We look for the strain along [100] under uniaxial stress that brings the volume per atom of Sc3InN4 (P4/mmm) to 11.507 Å³ (tolerance 0.010 Å³), calculating with PBEsol in VASP. Keep in mind that runs are restricted to -2, -1, 0, +1 and +2 %.

The search begins at −2 %, with a result of 11.434 Å³. We are too low at the moment. Since stretching a crystal usually gives it more volume, 0 % is the sensible next step. It comes out at 11.567 Å³. The last two runs, joined by a straight line, point to about −0.9 %. So the next run is at −1 %, the nearest setting available, and it gives 11.500 Å³. Close enough to the target of 11.507 Å³. The search ends after three runs.